**Finding a chosen effective electron mass among crystals of four elements**

The target is an effective electron mass of 1.632 mₑ, within 0.070 mₑ. There are 16 crystals of four elements to choose from. Candidates are calculated one by one, using PBEsol in VASP. A separate method was used for the structures. They were relaxed with PBE first.

The band gap of every candidate is known from earlier calculations. Here they are.

<table>
<tr><th>candidate</th><th>band gap (eV)</th></tr>
<tr><td>BaSr3I4F4 (I4mm)</td><td>4.12</td></tr>
<tr><td>CsCa2Nb3O10 (P4/mmm)</td><td>1.54</td></tr>
<tr><td>Rb3KCl2F2 (Pm)</td><td>4.58</td></tr>
<tr><td>Mg2Cd4Se5S (P3m1)</td><td>0.84</td></tr>
<tr><td>LuYSe2F2 (R-3m)</td><td>1.78</td></tr>
<tr><td>ZrSnPb2O6 (P4/mmm)</td><td>2.18</td></tr>
<tr><td>CaHfO2F2 (R3m)</td><td>4.46</td></tr>
<tr><td>AlGaInN3 (P3m1)</td><td>0.75</td></tr>
<tr><td>Cs2AgAsCl6 (Fm-3m)</td><td>1.20</td></tr>
<tr><td>LaAl2BiO6 (P4_2/mcm)</td><td>2.68</td></tr>
<tr><td>Sr2ZrHfO6 (P4/mcc)</td><td>3.75</td></tr>
<tr><td>SrHfO2F2 (R3m)</td><td>4.52</td></tr>
<tr><td>ScAlIn2N4 (P-42m)</td><td>1.32</td></tr>
<tr><td>AlGaIn2O6 (R3)</td><td>1.91</td></tr>
<tr><td>Hf2VAlO8 (I-4)</td><td>1.68</td></tr>
<tr><td>Ca2ZrHfO6 (P4/mmm)</td><td>3.35</td></tr>
</table>

The choice is guided by earlier results. In crystals of four elements, the band gap and the effective electron mass mostly rise together. A larger band gap points to a larger effective electron mass.

1. The first candidate is BaSr3I4F4. Its effective electron mass comes out at 0.335 mₑ.
2. The value is too low. The next crystal, SrHfO2F2, has a larger band gap: 4.52 eV. It gives 1.780 mₑ.
3. A straight line through the last two results puts the target at a band gap of about 4.48 eV. Among the crystals left, CaHfO2F2 comes nearest, at 4.46 eV. It gives 1.638 mₑ.

The value lies within the tolerance. The crystal we wanted has been found.